The aim was to find, among 10 crystals that contain silicon, a crystal whose volume per atom is 11.4 Å³ to within 0.4 Å³. Each candidate was calculated separately using PBE+U in VASP.

Each candidate's mean atomic mass, which was available beforehand, is given below.

\begin{tabular}{lrr}
\hline
candidate & structure & mean atomic mass (u) \\
\hline
Eu3Pd20Si6 & Fm-3m & 95 \\
Gd3Ir6Si2Ge & P6\_3/mmc & 146 \\
Eu2PdSi3 & P6/mmm & 82 \\
FeAg5Si2O8 & C2 & 49 \\
CsFeSiO4 & Pna2\_1 & 40 \\
EuAgSi2 & I4\_1/amd & 79 \\
NaVSiO4 & Cmcm & 24 \\
NiCuSi2O6 & C2/c & 27 \\
Mg2Fe2SiO7 & P-42\_1m & 25 \\
K2CrSi3O9 & P1 & 24 \\
\hline
\end{tabular}

Among crystals that contain silicon, a higher mean atomic mass has generally gone together with a larger volume per atom in earlier results. The selection here is guided accordingly. For the first candidate, CsFeSiO4, the volume per atom comes out as 18.2 Å³. Since the result is above the target, I chose a crystal with a lower mean atomic mass, namely NaVSiO4 (24 u), which gave 11.1 Å³. This crystal is accordingly the one that was being looked for, and no further candidates need to be examined.